Finding a crystal with the right effective electron mass among crystals that contain yttrium

Our question: among 11 crystals that contain yttrium, which one has an effective electron mass of 0.34 mₑ, to within 0.04 mₑ? Each candidate is calculated separately with PBE in CP2K. Here is the band gap for each candidate, as found in earlier calculations.

```
candidate,structure,band gap (eV)
Y2Zr2O7,Fd-3m,2.90
Y2ZrHgO6,P2_1/c,2.36
YF3,Pnma,7.63
Li2YInO4,I-4m2,2.37
YScAlInO6,R3,3.58
Y2TaNbO8,C2,3.62
YAlInN3,Imm2,1.19
YTl2AuCl6,Fm-3m,2.04
La2YAl3O9,Cmmm,3.12
YAlN2,I4_1/amd,1.12
YAlO3,C2/m,3.96
```

A useful pattern from earlier results: among crystals that contain yttrium, a larger band gap mostly comes with a larger effective electron mass. We will use this as a guide.

1. Starting with Li2YInO4, we get an effective electron mass of 0.39 mₑ.
2. To bring the value down toward the target, we try Y2ZrHgO6, with a smaller band gap of 2.36 eV. The result is 1.08 mₑ.
3. The rule of thumb did not hold for Y2ZrHgO6, whose result moved away from the target. Other things besides the band gap play a role, so the search goes on. We are above the target, so we go to YAlN2, whose band gap of 1.12 eV is smaller. This gives 0.34 mₑ.

After three runs, we have our answer: YAlN2, with 0.34 mₑ, meets the target of 0.34 mₑ.